Which biaxial strain in the (001) plane gives Al3Ga3SbAs5 (Cm) a volume per atom of 24.59 Å³, to within 0.07 Å³? This is determined by calculations with PBE in GPAW 26.7.0. The available settings are -1, 0, +1 and +2 %, and runs at any other setting are not possible.

A first calculation at +2 % yields 25.54 Å³. The search moves to 0 %, because the value is too high and stretching a crystal usually gives it more volume. At 0 % the result is 24.77 Å³. The direction was right, but the step was too short. Continuing to -1 % gives 24.40 Å³. The target, 24.59 Å³, lies between the results for -1 % and 0 %, which are adjacent settings. Both miss the tolerance. Closest: 0 % (24.77 Å³). A straight line between the two points gives about -0.5 %.